Among 9 crystals of space group C2/m, we look for a formation energy of −1.19 eV/atom within 0.09 eV/atom. Candidates are run one after another, with PBEsol in VASP 6.6.1. Earlier calculations give the mean nearest-neighbour distance of each candidate. They are listed below.

| candidate | mean nearest-neighbour distance (Å) |
|---|---|
| SnPb5Se3S3 | 2.951 |
| Mg3ZnF8 | 1.991 |
| Sc3AlIn2N6 | 2.180 |
| Al5In | 2.834 |
| SrZrFe4Ge4 | 2.445 |
| Mg4Zn3O7 | 2.108 |
| Nb3Mo5 | 2.722 |
| GaInSbAs | 2.818 |
| Sc3BiN4 | 2.223 |

Earlier results for crystals of space group C2/m show that a larger mean nearest-neighbour distance mostly goes with a higher formation energy. This guides the choice. The first candidate is GaInSbAs. Its formation energy comes out as 0.01 eV/atom. This is too high, so we pick a crystal with a smaller mean nearest-neighbour distance: SrZrFe4Ge4, at 2.445 Å. It gives −0.34 eV/atom. Above target. Sc3AlIn2N6 has a smaller mean nearest-neighbour distance, 2.180 Å, and gives −1.15 eV/atom. The result meets the target of −1.19 eV/atom, so this is our crystal.